For GeSn2N4 (Pm), we look for the pressure giving a volume per atom of 13.99 Å³, accepting results within 0.04 Å³. The calculations use PET-OMAD-S in UPET 0.3.1. No intermediate settings are available, as runs are limited to 0, 2, 4 and 6 GPa.

At 0 GPa, the initial run yields 14.73 Å³. At this point the result is too high. It is known that pressure lowers the volume per atom, so the search moves to 4 GPa, obtaining 14.23 Å³. A straight line through the last two runs reaches the target at about 5.9 GPa. The nearest available setting is 6 GPa, which gives 13.98 Å³. With this value inside the tolerance, the workflow finishes.